Search for a target maximum zone-centre phonon frequency without LO shift among crystals of space group Immm that contain oxygen

Which of 14 crystals of space group Immm that contain oxygen has a maximum zone-centre phonon frequency without LO shift of 504 cm⁻¹, within 10 cm⁻¹? The maximum zone-centre phonon frequency without LO shift is calculated for one candidate at a time with PBEsol in VASP.

Earlier calculations give the following bulk moduli for the candidates.

```
candidate,bulk modulus (GPa)
K2PdO2,57
TiSi2SnO8,248
Li2TiO3,134
Hf3SnO8,218
HfSi2SnO8,249
Sr2PbO3,76
Hf2GeSnO8,215
Mg4ZnO5,166
Hf3GeO8,224
NaO,49
K2MgO2,43
Mg4CdO5,155
Ba2PdO3,100
Sr2PdO3,110
```

Among crystals of space group Immm that contain oxygen, a higher bulk modulus has mostly gone with a higher maximum zone-centre phonon frequency without LO shift in earlier results. The choice of candidates follows this rule.

The first calculation, of Mg4ZnO5, yields 609 cm⁻¹. To lower the result, Sr2PdO3, with a lower bulk modulus of 110 GPa, is calculated next: 648 cm⁻¹. Sr2PdO3 moves the result away from the target, so more than bulk modulus matters. To lower the result, NaO, with a lower bulk modulus of 49 GPa, is calculated next: 865 cm⁻¹. Against the rule of thumb, NaO lies further from the target, a sign that bulk modulus is not all that counts. To lower the result, K2MgO2, with a lower bulk modulus of 43 GPa, is calculated next: 499 cm⁻¹. This crystal meets the criterion, and the search concludes after four runs.